At what biaxial strain in the (0001) plane does the minimum direct gap of AlGa5N6 (P31m) come to 3.39 eV, within 0.01 eV? This is answered by calculations with HSE06@PBE, carried out in GPAW 26.7.0. Structural relaxation was done beforehand with PBE, and the values here were calculated on those structures. The settings covered by the runs are -0.75, 0, +0.75 and +1.5 %. No other settings can be checked with this data.

The first setting tried is +1.5 %, and the result is 3.12 eV. The first run used a setting at one end of the available range, and its value came out too low. Only settings on one side of it remain, so the next run uses +0.75 %. It gives 3.24 eV. A straight line through the last two runs reaches the target at about -0.19 %. The nearest available setting is 0 %, which gives 3.34 eV. Since the last step did not go far enough, -0.75 % is tried next, and it gives 3.39 eV. This meets the target of 3.39 eV within the tolerance. The search took four runs in total.

All runs from this section appear in the table that follows, listed in the order they were made.

| strain (%) | minimum direct gap (eV) |
|---|---|
| 1.5 | 3.12 |
| 0.75 | 3.24 |
| 0 | 3.34 |
| -0.75 | 3.39 |